This search goes through 11 crystals of space group I-4m2 that contain phosphorus to find one with a bulk modulus of 76.7 GPa, within 1.0 GPa. The bulk modulus is calculated with PBE in VASP, one candidate at a time.

From earlier calculations we already know the formation energy of each candidate. The table lists them.

```
candidate  formation energy (eV/atom)
In3As2P                        -0.232
Al4GaP5                        -0.587
AlGa2As2P                      -0.410
Y2AsPO8                        -2.717
In3SbP2                        -0.149
Al2TlP3                        -0.321
Ga3AsP2                        -0.388
K5SrCaP3                       -0.505
AlIn2SbP2                      -0.240
Al5As2P3                       -0.565
Al3Sb2P                        -0.252
```

Earlier results for crystals of space group I-4m2 that contain phosphorus show that those with a higher formation energy mostly have a lower bulk modulus. We can use this to guide the choice. Starting with Al2TlP3, the calculation yields 69.7 GPa. That falls short, so the next candidate is Al5As2P3, with a lower formation energy of -0.565 eV/atom. Its result is 76.4 GPa. This crystal matches the target, which ends the search after two runs.